Search for a target defect formation energy among point defects in crystals that contain tellurium

Which of 9 point defects in crystals that contain tellurium has a defect formation energy of 1.7 eV, within 0.1 eV? The defect formation energy is calculated with PBE+D3(BJ) in Quantum ESPRESSO 7.5, one candidate at a time. The outward shift of the neighbours of each candidate, known from earlier calculations, is listed below.

```
candidate	crystal structure	defect	mean outward shift of neighbours (Å)
AlCuSb2Te5	P3m1	Sb vacancy (site 1 of 2), cell of 35 atoms	-0.092
BiSbTe3	R-3m	Te vacancy (next to 6 Sb), cell of 29 atoms	-0.122
Al4TeSe2S	P3m1	Se vacancy (site 1 of 2), cell of 31 atoms	-0.225
Ga2In2TeSe3	P3m1	Ga vacancy (site 2 of 2), −3% biaxial strain in the (0001) plane, cell of 31 atoms	-0.552
Bi3SbTe6	R3m	Bi-on-Te antisite (site 4 of 6), cell of 30 atoms	-0.065
PbBi4Te7	P-3m1	Pb-on-Bi antisite (site 1 of 2), cell of 36 atoms	0.043
GaIn3Te2Se2	P3m1	Se vacancy (next to 3 In), cell of 31 atoms	-0.257
BiSb3Te6	R3m	Sb vacancy (site 2 of 3), cell of 29 atoms	-0.042
Ga3InTeSe3	P3m1	Se vacancy (site 1 of 3), −2.4% biaxial strain in the (0001) plane, cell of 31 atoms	-0.174
```

Since earlier results for point defects in crystals that contain tellurium mostly pair a larger outward shift of the neighbours with a lower defect formation energy, the candidates are chosen accordingly. A first calculation for the Se vacancy in GaIn3Te2Se2 gives 2.4 eV. Being above the target, this calls for a larger outward shift of the neighbours. The Te vacancy in BiSbTe3, at -0.122 Å, gives 2.0 eV. From a straight line through the two latest results, the target corresponds to an outward shift of the neighbours of roughly -0.021 Å. Among the remaining crystals, the Sb vacancy in BiSb3Te6 (-0.042 Å) is closest. Its result is 1.7 eV. This result lies within the tolerance, so this crystal is the one looked for.